Crystals that contain silicon selected by minimum direct gap

Among 12 crystals that contain silicon, one with a minimum direct gap of 8.7 eV within 0.3 eV is sought. Candidates are calculated one after another using GLLB-SC in GPAW. The geometries used here come from an earlier relaxation with r2SCAN. The candidates and their previously known mean atomic mass are as follows.

```
candidate	mean atomic mass (u)
RuSi (P2_13)	64.6
HfSiO4 (F-43m)	45.1
Na2Si2O5 (Ccc2)	20.2
SiSn (I2_12_12_1)	73.4
Hf2SiGeO8 (Cmm2)	48.8
Si7SnC8 (P3m1)	25.7
Si3Ge (Cmcm)	39.2
SiSnSe4 (I-4)	77.1
SiGe5N8 (Pm)	35.9
SiGe2 (I-4m2)	57.8
Si3Ge3N8 (Imm2)	29.6
Si2SnO6 (C222)	30.1
```

Earlier results for crystals that contain silicon show that those with a higher mean atomic mass mostly have a smaller minimum direct gap. This trend guides the choice of candidates.

Calculated first, SiSn has a minimum direct gap of 0.6 eV. As the result falls short of the target, the next candidate has a lower mean atomic mass. This is Na2Si2O5, at 20.2 u, which gives 8.8 eV. The result matches the target of 8.7 eV within the tolerance, so this is the crystal that was looked for.